The aim here is to find the strain along [100] under uniaxial stress at which the uniaxial stress of SiO2 (C2) reaches −0.514 GPa within 0.100 GPa, using Vashishta calculations in LAMMPS. Runs are available at -2, -1, +1 and +2 % and at no other settings, which means the setting in question can only be one of these.

The first run, at +2 %, gives 1.075 GPa.
It is known that more stretching needs more tensile stress. With the current value too high, this pointed the search toward +1 %, and the run there gave 0.540 GPa.
Drawing a straight line through the two most recent points puts the target at roughly −1.0 %, and the run at −1 %, the nearest available setting, yields −0.552 GPa.
That is close enough to −0.514 GPa to fall within the tolerance, and no further runs were needed.